The task is to find, among 8 sheets that contain gallium, a crystal with an in-plane Young's modulus of 49 N/m, within 1 N/m. We calculate the in-plane Young's modulus for one candidate after another, with PET-OMat-S+D3(BJ) in UPET.

The table below summarizes the mean nearest-neighbour distance of each candidate, taken from earlier calculations.

```json
[
  {"candidate": "Al3Ga2InTe6", "mean nearest-neighbour distance (Å)": 2.6085},
  {"candidate": "Al3GaIn2Te6", "mean nearest-neighbour distance (Å)": 2.6389},
  {"candidate": "Ga6TeSe3S2", "mean nearest-neighbour distance (Å)": 2.4440},
  {"candidate": "GaTe", "mean nearest-neighbour distance (Å)": 2.5630},
  {"candidate": "GaSe", "mean nearest-neighbour distance (Å)": 2.4638},
  {"candidate": "AlGaTe2", "mean nearest-neighbour distance (Å)": 2.5810},
  {"candidate": "Ga2SeS", "mean nearest-neighbour distance (Å)": 2.4124},
  {"candidate": "GaS", "mean nearest-neighbour distance (Å)": 2.3453}
]
```

Earlier results for sheets that contain gallium show that those with a larger mean nearest-neighbour distance mostly have a lower in-plane Young's modulus. We use this to guide the choice of candidates. For Ga6TeSe3S2, the first crystal we calculate, the in-plane Young's modulus is 67 N/m. The result is above the target. We therefore choose a candidate with a larger mean nearest-neighbour distance, namely Al3GaIn2Te6 at 2.6389 Å, and obtain 49 N/m. This is close enough to the target, so we have found the crystal in question.